### Uniaxial stress of In3Ni2 (P-3m1) as a function of strain along [11-20] under uniaxial stress

We determine, with LDA calculations in CP2K 2026.2, the strain along [11-20] under uniaxial stress that brings the uniaxial stress of In3Ni2 (P-3m1) to −1.95 GPa within 0.20 GPa. Calculations are available only at -1.6, -0.8, +0.8 and +1.6 %.

The search begins at −0.8 %, with a result of −0.99 GPa. It is known that more stretching needs more tensile stress. With the value so far too high, the search moves to −1.6 %, which yields −1.97 GPa. The result lies within the tolerance, so the search stops here. Interpolating between the runs gives about −1.584 % for exactly −1.95 GPa.